### Which of the sheets that contain sulfur has the wanted minimum direct gap

Problem: which of 10 sheets that contain sulfur has a minimum direct gap of 1.68 eV, within 0.06 eV? I calculate the minimum direct gap with WC in GPAW 26.7.0, one candidate at a time. I start from the mean nearest-neighbour distances found in earlier calculations, listed here for each candidate.

```
candidate  mean nearest-neighbour distance (Å)
In2SeS                                    2.58
HfSnS4                                    2.54
Sb2S3                                     2.70
Sn2SeS                                    2.62
Ga2SeS                                    2.41
Al2SeS                                    2.38
PtSnS4                                    2.42
SbAsS3                                    2.60
Tl2S                                      2.87
ZrPtS4                                    2.44
```

Among sheets that contain sulfur, a larger mean nearest-neighbour distance has mostly gone with a smaller minimum direct gap in earlier results, and this guides my choice.

My first choice is Sn2SeS, which gives 0.83 eV. To bring the value up I need a smaller mean nearest-neighbour distance, so I calculate PtSnS4 (2.42 Å) and find 1.72 eV. That matches the target of 1.68 eV within the tolerance, so I stop here.